## Control of the band gap of BiSBr (Pnma) by the strain along [010] under uniaxial stress

Calculations with PBE+D3(BJ) in VASP 6.6.1 are used to find the strain along [010] under uniaxial stress that brings the band gap of BiSBr (Pnma) to 1.870 eV, within 0.005 eV. Calculations are available only at the following settings: 0, +0.75, +1.5 and +2.25 %.

The search begins at 0 %, with a result of 1.905 eV. A value that is too high at an extreme setting leaves one direction open. The search moves to +1.5 %, which gives 1.841 eV. A straight line through the two latest runs gives about +0.82 %. Rounded to the nearest setting, +0.75 %, the run yields 1.873 eV. The target of 1.870 eV is thus met within the tolerance, and the search stops here.